**Fermi velocity of ZnFeCoSi (F-43m) as a function of pressure**

The pressure is sought at which ZnFeCoSi (F-43m) has a Fermi velocity of 2.144 ×10⁵ m/s, with a tolerance of 0.006 ×10⁵ m/s. Calculations with PBE in VASP decide the question. Only the settings 0, 3, 6 and 9 GPa can be computed.

The search begins at 0 GPa, where the value obtained is 2.053 ×10⁵ m/s. With 3 GPa, the next run gives 2.109 ×10⁵ m/s. This setting was chosen because the first run, made at the outermost available setting, gave a value below the target, which leaves settings on one side only.

The linear estimate based on the last two runs is 4.9 GPa. At 6 GPa, the nearest setting available, the result is 2.146 ×10⁵ m/s. The tolerance is met, and no further runs are needed. The search took three runs.